The target is a strain normal to the plane of 1.2 % for Mn2ZnTe4 (spinel), within 0.1 %. I varied the biaxial strain in the (111) plane and calculated each setting with PBE in GPAW 26.7.0. At the moment the only settings I can compute are -1.5, -0.75, +0.75 and +1.5 %.

The first run, at +0.75 %, gives -0.6 %.

Right now the value is too low. Since a crystal that is stretched in a plane usually gets thinner across it, I moved to -1.5 %. The value there is 1.2 %.

This one is within the tolerance. The search is finished.